Which of 10 crystals that contain vanadium has a formation energy of −0.723 eV/atom, within 0.100 eV/atom? Each candidate is calculated in turn. The calculations use PBEsol in VASP. The table below shows the mean nearest-neighbour distance for each candidate. These values come from earlier calculations.

```
candidate	mean nearest-neighbour distance (Å)
HfV (WC type)	2.84
HfVO4 (P-42_1m)	1.94
Ti3V3Al2C4 (P3m1)	2.16
V3Al (Pm-3n)	2.45
VWN2 (Pmm2)	2.11
VWSi4 (Cmmm)	2.57
VAlO4 (Cmmm)	1.87
VW2Si6 (Immm)	2.56
BaSrV2O6 (P-6m2)	2.11
Nb3VC2N2 (R3m)	2.16
```

Among crystals that contain vanadium, a larger mean nearest-neighbour distance mostly goes with a higher formation energy. Earlier results show this. The choice of candidate follows from it.

The first candidate is HfV. Its formation energy comes out at 0.391 eV/atom. The result is too high. Next comes VW2Si6, with a smaller mean nearest-neighbour distance of 2.56 Å. Its value is −0.483 eV/atom. The last two results define a straight line. It reaches the target at a mean nearest-neighbour distance of roughly 2.48 Å. V3Al, at 2.45 Å, is the nearest remaining crystal. It yields −0.129 eV/atom. The value for V3Al lies further off than before. Other things besides the mean nearest-neighbour distance matter. The search proceeds. We need a lower value, so we choose Ti3V3Al2C4 with its smaller mean nearest-neighbour distance of 2.16 Å. It gives −0.722 eV/atom. The match is found. The search ends here, after four runs.